Calculations with PET-OMat-S in UPET determine at which biaxial strain in the (0001) plane the strain normal to the plane of Si2GeC (R3m) reaches 1.13 % within 0.10 %. Computations were restricted to -1.6, -0.8, +0.8 and +1.6 %.

At -0.8 %, the first run yields 0.53 %. Because a crystal that is stretched in a plane usually gets thinner across it, a value that is too low calls for -1.6 %. This gives 1.15 %. This is within tolerance of the target, and the search ends.